The aim of this search is to find which of 12 crystals that contain magnesium has a minimum direct gap of 1.238 eV, within 0.200 eV. The minimum direct gap is calculated with r2SCAN in VASP for one candidate at a time. Before these calculations, the structures were relaxed with a different method, PBEsol. For all candidates the mean atomic mass is available in advance, as shown below.

```
candidate          mean atomic mass (u)
Mg5ZnS6 (Cmmm)                       32
MgF2 (Pa-3)                          21
Mg4Ta2S9 (P-3c1)                     50
LaYMgO4 (I4mm)                       45
Mg2Te3O8 (C2/c)                      43
MgAlSe2I (P2/m)                      67
Mg2Hg2SeS3 (P3m1)                    78
MgZnO2 (P4/mmm)                      30
MgO (R-3m)                           20
Mg2ZnO3 (I4/mmm)                     27
MgSiO3 (R-3)                         20
MgSiP2 (Pna2_1)                      29
```

The choice was guided by a trend seen in earlier results for crystals that contain magnesium, namely that a higher mean atomic mass mostly comes with a smaller minimum direct gap.

Starting with MgO, the calculated minimum direct gap is 4.901 eV. As this is above the target, the next candidate is Mg4Ta2S9, whose mean atomic mass of 50 u is higher. Its calculation yields 1.375 eV. This crystal is therefore the one that was sought, found after two runs.